## Solution: choosing the pressure that gives NaLiICl (R3m) its wanted lattice parameter a

The task is to find the pressure at which NaLiICl (R3m) has a lattice parameter a of 4.038 Å, within 0.005 Å. The runs use CHGNet 0.3.0 in the chgnet package. The setting must be one of 0, 0.5, 1 and 2 GPa, as no other runs are possible.

Starting at 0 GPa, the result is 4.138 Å.

So far the result is too high, and pressure usually shortens the lattice parameters. This points to 1 GPa as the next setting. It gives 4.080 Å.

The straight line through the last two points meets the target near 1.72 GPa. Next, then, is 2 GPa, with 4.039 Å.

Here the result meets the target of 4.038 Å within the tolerance, and the search is finished.